# Crystals of the WC type: screening by Fermi velocity

The aim is to find which of 10 crystals of the WC type has a Fermi velocity of 11.3 ×10⁵ m/s, within 0.3 ×10⁵ m/s. The Fermi velocity is calculated for one candidate at a time with PBEsol in Elk. Known values of the mean atomic mass for all candidates are given in the table.

```
candidate  mean atomic mass (u)
LiAg                         57
NbC                          52
LiPd                         57
WP                          107
MoP                          63
TiS                          40
SnS                          75
PbSb                        164
PbAs                        141
NbP                          62
```

In selecting candidates, use was made of the observation that crystals of the WC type with a higher mean atomic mass mostly have a higher Fermi velocity, according to earlier results.

NbC is calculated first and gives 3.7 ×10⁵ m/s. The value falls short of the target. The next candidate therefore has a higher mean atomic mass: PbAs, at 141 u, which gives 9.4 ×10⁵ m/s. Since the result is too low, PbSb is chosen next for its higher mean atomic mass of 164 u. Its calculated value is 11.3 ×10⁵ m/s. Its value lies within the tolerance, and it is thus the crystal sought.